# Choosing among crystals of space group P3m1 that contain sulfur by their mean nearest-neighbour distances

The task is to find, among 15 crystals of space group P3m1 that contain sulfur, one whose mean nearest-neighbour distance is 2.912 Å to within 0.020 Å. Each candidate is calculated separately with r2SCAN in the unnamed code.

The following table gives the known mean atomic mass for each candidate.

```json
[
  {"candidate": "CdHgSeS", "mean atomic mass (u)": 106},
  {"candidate": "ScAgS2", "mean atomic mass (u)": 54},
  {"candidate": "AlAgS2", "mean atomic mass (u)": 50},
  {"candidate": "Pb4TeSe2S", "mean atomic mass (u)": 143},
  {"candidate": "Cd2SeS", "mean atomic mass (u)": 84},
  {"candidate": "Cd2HgSe2S", "mean atomic mass (u)": 103},
  {"candidate": "MgCd5S6", "mean atomic mass (u)": 65},
  {"candidate": "Zn2SeS", "mean atomic mass (u)": 60},
  {"candidate": "InAgSeS", "mean atomic mass (u)": 83},
  {"candidate": "NiCuS2", "mean atomic mass (u)": 47},
  {"candidate": "Be2CdHgS4", "mean atomic mass (u)": 57},
  {"candidate": "Zn5CdS3O3", "mean atomic mass (u)": 49},
  {"candidate": "Zn3PbS4", "mean atomic mass (u)": 66},
  {"candidate": "TaMoCS", "mean atomic mass (u)": 80},
  {"candidate": "Hg6Se5S", "mean atomic mass (u)": 136}
]
```

Among crystals of space group P3m1 that contain sulfur, a higher mean atomic mass mostly goes with a larger mean nearest-neighbour distance, according to earlier results. We use this to choose the next candidate.

1. The first candidate is Zn2SeS, with a mean nearest-neighbour distance of 2.372 Å.
2. The result is below the target. We therefore turn to a crystal with a higher mean atomic mass, namely Hg6Se5S (136 u), and obtain 2.649 Å.
3. This is too low, so the next candidate should have a higher mean atomic mass: Pb4TeSe2S, with 143 u. It gives 2.911 Å.

The search is therefore complete after three runs, and this crystal is the answer.